The search looks among 9 crystals that contain tellurium for one with a band gap of 3.001 eV, within 0.090 eV. Each candidate is calculated in turn with LDA in VASP 6.6.1. The calculations used structures relaxed beforehand with HSE06.

The table lists the candidates with their known mean atomic mass.

\begin{tabular}{lr}
\hline
candidate & mean atomic mass (u) \\
\hline
GaCdSbTe (R3m) & 108 \\
Al3AgP2Te2 (P-4m2) & 63 \\
MgTe (NiAs type) & 76 \\
SnPb6Te7 (R-3m) & 161 \\
TeO2 (P4\_12\_12) & 53 \\
Sr5TeSe4 (I4/m) & 88 \\
GaBiTeO6 (P312) & 56 \\
SnPb4TeSe4 (R3m) & 139 \\
AlCdSbTe (R3m) & 97 \\
\hline
\end{tabular}

Earlier results for crystals that contain tellurium suggest a rule. A higher mean atomic mass mostly comes with a smaller band gap. Candidates were chosen with this in mind. The search begins with GaBiTeO6, which gives 2.357 eV. The value is too low. The search moves to a lower mean atomic mass. TeO2, with 53 u, gives 2.954 eV. This crystal is the one sought. The search needed two runs in total.